Which share of Pb replaced by Al gives Pb (fcc) the wanted mean nearest-neighbour distance

I want to know at which share of Pb replaced by Al the mean nearest-neighbour distance of Pb (fcc) reaches 3.0766 Å, within 0.0300 Å. I answer this with PBEsol calculations in Quantum ESPRESSO. The available runs cover 0, 25, 50, 75 and 100 % and nothing in between.

I start at 25 % and get 3.3876 Å.

The value is too high. With a single run I cannot tell the direction, so I make a second run at 75 %, which gives 3.0800 Å.

That is within the tolerance, so I ended the search here after two runs.